The goal is to find which of 11 crystals of space group P4/mmm that contain phosphorus has a Debye temperature of 266.08 K, within 10.00 K. The Debye temperature is calculated with PBEsol in VASP, one candidate at a time.

Earlier calculations provide the volume per atom of all candidates. These values are listed below.

```
candidate  volume per atom (Å³)
CsZn4AsP2                  21.4
CsMg4As2P                  25.7
La2PTe                     29.7
La2PSe                     26.9
Y2PS                       21.2
CaMg2PN                    16.4
Zr2PC                      15.5
GaPt5P                     14.9
La2PS                      25.6
BaNbPO2                    16.9
CsBe4P3                    16.6
```

We use a trend to guide the search. For crystals of space group P4/mmm that contain phosphorus, earlier results link a larger volume per atom to a lower Debye temperature in most cases.

For the first run, I chose Zr2PC. Its calculated Debye temperature is 587.73 K. The last result is above the target. So I looked for a larger volume per atom. La2PSe has a volume per atom of 26.9 Å³ and gives 300.87 K. I drew a straight line through the last two results. It meets the target at a volume per atom of roughly 28.3 Å³. La2PTe is nearest to this, with 29.7 Å³, and gives 267.30 K. The target of 266.08 K is met within the tolerance. The search over crystals took three runs.